Tuning the density of InNi6As (P4/mmm) by biaxial strain in the (100) plane

We looked for the biaxial strain in the (100) plane at which the density of InNi6As (P4/mmm) comes to 9.24 g/cm³, allowing a tolerance of 0.01 g/cm³. Each run used MACE-MPA-0 in MACE. Calculations are available only at the following settings: -1.2, 0, +1.2 and +2.4 %.

The first run, at 0 %, gives 9.15 g/cm³.

The value so far is too low. Since stretching a crystal usually lowers its density, the next setting to try is −1.2 %, which gives 9.24 g/cm³.

That meets the target within the tolerance, which ends the search after two runs.